## Search over strain along [0001] under uniaxial stress for a target mean nearest-neighbour distance of ZrHf3C4 (R-3m)

To find out which strain along [0001] under uniaxial stress brought the mean nearest-neighbour distance of ZrHf3C4 (R-3m) to 2.3247 Å (within 0.0005 Å), I did a series of calculations in VASP 6.6.1 with PBE. Runs were possible at -2.25, -1.5, -0.75 and 0 % and at no other settings.

At 0 %, the first result was 2.3281 Å. Since stretching a crystal usually moves its atoms apart and the current value was too high, the next run went to -1.5 %. That run gave 2.3218 Å. Drawing a straight line through the last two results put the target at roughly -0.81 %, so I ran the closest available setting, -0.75 %. It gave 2.3249 Å. With that run inside the tolerance, the search was complete after three runs.